## Maximum zone-centre phonon frequency without LO shift of CaF2 (fluorite) as a function of pressure

We look for the pressure at which CaF2 (fluorite) has a maximum zone-centre phonon frequency without LO shift of 354.00 cm⁻¹, within 4.00 cm⁻¹. The runs use PBEsol in VASP. Admissible settings: 0, 4, 8 and 16 GPa. No intermediate values can be computed.

At 0 GPa, the first run yields 319.55 cm⁻¹.

The first run, made at the end of the available range, gave too low a value. This leaves the settings on one side only. Of these, 4 GPa is next, and it yields 342.33 cm⁻¹.

Not yet far enough. Continuing to 8 GPa yields 362.69 cm⁻¹.

The search ends without a match. The neighbouring settings 4 GPa and 8 GPa give results on either side of 354.00 cm⁻¹, and both lie outside the tolerance. The nearer of the two is 8 GPa (362.69 cm⁻¹). Linear interpolation places the target at about 6.3 GPa.